Using PET-OMAD-S in UPET 0.3.1, we search for the pressure at which the Young's modulus of ZrC (rock salt) equals 399.05 GPa, give or take 3.00 GPa. Calculations are available only at 0, 4, 8, 12 and 16 GPa, so the answer has to be one of these settings.

The search opens with a run at 0 GPa, which gives 351.33 GPa. 8 GPa comes next, because the first run sat at an extreme of the range and fell short. It gives 376.51 GPa.

A straight line through the last two runs reaches the target at about 15.2 GPa. The nearest available setting is 16 GPa, which gives 418.87 GPa. Fitting a straight line to the last two runs puts the target at about 12.3 GPa. We take 12 GPa, as close as we can get, and find 401.01 GPa. That is close enough to 399.05 GPa, and the search stops after four runs.

All of the calculations mentioned so far appear below, listed in the order in which they were run.

```
pressure (GPa)	Young's modulus (GPa)
0	351.33
8	376.51
16	418.87
12	401.01
```